For GaAgTeSe (Cc) I look for the biaxial strain in the (001) plane at which the band gap comes to 0.92 eV, within 0.01 eV, using GLLB-SC calculations in GPAW. The geometries used here come from an earlier relaxation with PBEsol, which is a different method. Keep in mind that the only settings I am able to compute are -2.4, -1.2, 0, +1.2 and +2.4 %.

To start, I take 0 % and get 0.88 eV. Too low, then. I do not yet know which way to move, so I try −2.4 %, which gives 0.95 eV. From a straight line through the two latest points I estimate about −1.4 %. So I run at −1.2 %, the nearest setting available, and find 0.92 eV. The result lies within the tolerance of the target, so I am done after three runs.